The question addressed here is at which share of In replaced by Al the shear modulus of GaIn3Sb2As2 (Pmm2) reaches 33.3 GPa, within 0.4 GPa, and it is answered by PET-MAD-S 1.6 calculations in UPET. Calculations are available only at 0, 33.3, 66.7 and 100 %, so the answer can be given only in terms of these settings.

A first calculation at 0 % gives a value of 24.6 GPa.

The opening run used a setting at the limit of the range, and its value turned out to be too low. This left only one side of the range open, so the search moved on to 66.7 %, where the value was 29.6 GPa.

Continuing in the same direction, since the last step did not go far enough, the next run at 100 % gives 33.3 GPa.

This lies within the tolerance of the target, and the search therefore ends here.

Taken together, the runs of this section appear in the following table in chronological order.

```
share replaced (%)  shear modulus (GPa)
0                                  24.6
66.7                               29.6
100                                33.3
```